Target: a net spin moment per atom of 1.556 μB, within 0.040 μB. Candidates: 10 crystals that contain nickel. Method: PW91 in FLEUR, one candidate per run. All calculations start from structures relaxed earlier with PBEsol.

Each candidate has a density of states near the Fermi level from earlier calculations. These are listed below.

```
candidate  structure  DOS within 0.2 eV of the Fermi level (states/eV per atom)
Fe4CoNi3      I4/mmm                                                        0.9
CoNiPd          P3m1                                                        1.2
FeNi            R-3m                                                        0.9
FeCoNi5Pd     P4/mmm                                                        1.3
NdNi2Si2      I4/mmm                                                        3.3
FeNi          P4/mmm                                                        0.6
InCo2Ni         Cmmm                                                        1.5
InCo2Ni       I4/mmm                                                        1.3
CoNi6Pt       P4/mmm                                                        1.4
Ni3Pd           Cmmm                                                        1.6
```

Earlier results for crystals that contain nickel show that those with a higher density of states near the Fermi level mostly have a smaller net spin moment per atom. This guides the choice of candidates. The search starts with NdNi2Si2, which gives 0.676 μB. Below target, so the next candidate is Ni3Pd, with a lower density of states near the Fermi level of 1.6 states/eV per atom. It gives 0.584 μB. The result for Ni3Pd moved away from the target, against the rule of thumb. The density of states near the Fermi level alone does not decide the outcome. The search continues. Since the value is below the target, the search moves to a lower density of states near the Fermi level. FeNi (P4/mmm), at 0.6 states/eV per atom, yields 1.572 μB. This crystal is the one sought, and the search stops after three runs.